Task: among 10 crystals that contain tantalum, find one with a density of states near the Fermi level of 0.41 states/eV per atom, within 0.01 states/eV per atom. Each candidate is calculated separately with PBE in SIESTA 5.4.2.

Earlier calculations give the volume per atom of each candidate, listed in the table below.

```
candidate   structure  volume per atom (Å³)
ZrTaSi2        Pmc2_1                 16.51
HfTaNb2Si4       Pmm2                 16.48
Sr2TiTaO6      P4/mmm                 12.89
RbTaCuN2        P-4m2                 18.49
TaNb2WC4          R3m                 11.10
TaPtSi2        P4/mmm                 14.87
Ta3Ge3SnC          Cm                 16.65
TaMoN            P3m1                 13.04
TaVMoSi6           P2                 13.75
ScTa            P-3m1                 20.64
```

The choice is guided by earlier results for crystals that contain tantalum, where a higher density of states near the Fermi level is mostly found together with a larger volume per atom. Starting with Sr2TiTaO6, the result is 0.21 states/eV per atom. Since the result is too low, we pick a crystal with a larger volume per atom, namely TaPtSi2 (14.87 Å³), and get 0.51 states/eV per atom. Drawing a straight line through the last two results gives a volume per atom of about 14.21 Å³. The closest remaining candidate is TaVMoSi6, at 13.75 Å³, which gives 0.41 states/eV per atom. That is within the tolerance, so this crystal is the answer, found after three runs.